At what share of Ba replaced by Sr does the lattice parameter c of BaSiN2 (Cmce) come to 7.3290 Å, within a tolerance of 0.0200 Å? Calculations with PBEsol in VASP 6.6.1 are used to find out. Calculations for this entry are available only at 0, 25, 50, 75 and 100 %.

The first run, at 50 %, gives 7.4136 Å. Since the result is too high and one run cannot indicate the direction, 0 % is tried next, with the result 7.5815 Å.

By a linear estimate from the last two runs, the target should lie near 75 %. Using the closest available setting, 75 %, gives 7.3186 Å. The value is close enough to the target of 7.3290 Å, which ends the search after three runs.